The goal is a uniaxial stress of 1.278 GPa for TiAl6W (C2/m), within 0.300 GPa. The setting varied is the strain along [100] under uniaxial stress. Calculations use r2SCAN in VASP 6.6.1. Only the settings -1, -0.5, +0.5 and +1 % are available for runs.

The first run is at +1 %. It gives 2.563 GPa.

The value so far is too high. Since more stretching needs more tensile stress, the next setting is taken from the side this points to. That setting is -0.5 %. It gives -1.287 GPa.

A linear estimate from the last two runs puts the target near +0.50 %. The closest setting that can be used is +0.5 %. It gives 1.327 GPa.

This meets the tolerance. The workflow ends the search.